The question is which of 8 crystals of space group C222 that contain germanium comes within 5.0 cm⁻¹ of a maximum zone-centre phonon frequency without LO shift of 278.4 cm⁻¹. Calculations with PET-MAD-S 1.6 in UPET check one candidate at a time.

The mean atomic mass of each candidate, known beforehand, appears below.

```
candidate    mean atomic mass (u)
SiGePb2                    128.78
Ti2SiGe                     49.11
Ta2NbGe6                    98.95
Ge2BiSb3Se8                 96.52
Ti2WGe6                     79.48
SiGeSn2                     84.53
Ti2VGe6                     64.72
Ge2BiSb3Te8                124.31
```

In crystals of space group C222 that contain germanium, a higher mean atomic mass usually comes with a lower maximum zone-centre phonon frequency without LO shift, according to earlier results. The search relies on this.

The search begins with Ge2BiSb3Te8, whose maximum zone-centre phonon frequency without LO shift is 152.4 cm⁻¹. The result stays under the target. The next candidate, Ti2WGe6, has a lower mean atomic mass (79.48 u) and gives 281.8 cm⁻¹. This crystal meets the target of 278.4 cm⁻¹. The search ends after two runs.